**Target mean nearest-neighbour distance for Li4BrCl3 (R-3m): a scan over pressure**

We seek the pressure for which the mean nearest-neighbour distance of Li4BrCl3 (R-3m) equals 2.622 Å within 0.008 Å. The calculations are done with PBE using SIESTA. Runs were possible only at the settings 0, 2, 4 and 8 GPa.

We begin at 2 GPa. The result is 2.570 Å.

The value obtained so far is too low. Since pressure usually brings the atoms closer together, the search moves to 0 GPa. This run gives 2.622 Å.

This is close enough to the target value of 2.622 Å. The search therefore ends.